### Finding the right formation energy among crystals that contain gallium

To find which of 12 crystals that contain gallium has a formation energy of 0.460 eV/atom within 0.030 eV/atom, we run LDA calculations in VASP 6.6.1, one candidate at a time.

From earlier calculations, we have the following values of volume per atom for the candidates.

| candidate | structure | volume per atom (Å³) |
|---|---|---|
| Mn6ZnGaN2 | Fm-3m | 10.1 |
| GaFeAg2Te4 | I-4 | 27.6 |
| GaCu3N | Pm-3m | 11.6 |
| Ga3In2Bi2As3 | R3m | 27.5 |
| Ga2InN3 | I-4m2 | 12.3 |
| AlGa5AsP5 | Cm | 20.3 |
| GaB2AsN2 | P3m1 | 10.1 |
| Ga5InSbAs5 | P3m1 | 23.9 |
| Y2AlGa2InN6 | P1 | 13.3 |
| TaGaCd2Bi4 | Pmm2 | 33.4 |
| Ga2InSb3 | Imm2 | 29.7 |
| Al2Ga3As2P3 | Cm | 20.8 |

The choice is guided by earlier results for crystals that contain gallium: those whose volume per atom is larger mostly have a formation energy that is higher.

1. Starting with GaCu3N, the calculation gives 0.194 eV/atom.
2. Too low, so a larger volume per atom is called for. The next choice is AlGa5AsP5, at 20.3 Å³, and it yields −0.274 eV/atom.
3. This moves away from the target despite the rule of thumb, a reminder that the volume per atom is only a rough guide. We continue with AlGa5AsP5 set aside. Since the result is below the target, the next candidate should have a larger volume per atom. We pick Ga2InSb3 (29.7 Å³), which gives −0.101 eV/atom.
4. That is too low, so we turn to a crystal with a larger volume per atom: TaGaCd2Bi4, whose volume per atom is 33.4 Å³. It gives 0.469 eV/atom.

It therefore matches the target of 0.460 eV/atom, and the search is complete.